### Finding the strain along [100] under uniaxial stress that gives Al3NiPtMo (Amm2) a chosen uniaxial stress

For Al3NiPtMo (Amm2), the task is to find the strain along [100] under uniaxial stress at which the uniaxial stress equals 1.2 GPa to within 0.2 GPa. The runs below are PBEsol calculations done in VASP 6.6.1. You may choose only among -2.4, -1.2, +1.2 and +2.4 %, since no other settings can be run.

The search begins with a run at +2.4 %, which gives 2.7 GPa.

At this point the value is too high. It is known that more stretching needs more tensile stress, so the search moves to -1.2 %. The result there is -0.7 GPa.

From the last two runs, a linear estimate gives about +0.8 %. The run at +1.2 %, the nearest setting available, yields 1.2 GPa.

With this result close enough to 1.2 GPa, the search ends after three runs.